Which of 11 crystals that contain magnesium has an elastic constant C12 of 31 GPa, within 4 GPa? The candidates are calculated one by one with SevenNet-l3i5+D3(BJ) in SevenNet. Earlier calculations provide the formation energy for each candidate, as given in the following table.

| candidate | formation energy (eV/atom) |
|---|---|
| Mg2TiSiO6 (R3) | −2.8838 |
| MgZnSe2 (P3m1) | −0.9259 |
| MgZn2Cd3Te6 (P3m1) | −0.4293 |
| Mg2PI (R3m) | −0.7396 |
| MgSnO2 (I4mm) | −1.8513 |
| Mg2SbI (R3m) | −0.5949 |
| MgCdSn2O6 (R3) | −1.8448 |
| Mg2PBr (R3m) | −0.8254 |
| Mg2GeSnO6 (R3) | −2.1697 |
| Mg2PCl (R3m) | −0.9049 |
| MgCd3Te2Se2 (P3m1) | −0.5597 |

Among crystals that contain magnesium, a higher formation energy has mostly gone with a lower elastic constant C12 in earlier results, and the search makes use of this.

For MgSnO2, the first candidate, the calculated elastic constant C12 is 97 GPa. As the value exceeds the target, the next candidate is chosen with a higher formation energy. This is Mg2PI (−0.7396 eV/atom), which yields 38 GPa. A straight line through the last two results puts the target at a formation energy of about −0.6077 eV/atom. Mg2SbI comes nearest among those left, at −0.5949 eV/atom. It gives 31 GPa. This crystal is therefore the one sought, and the search ends.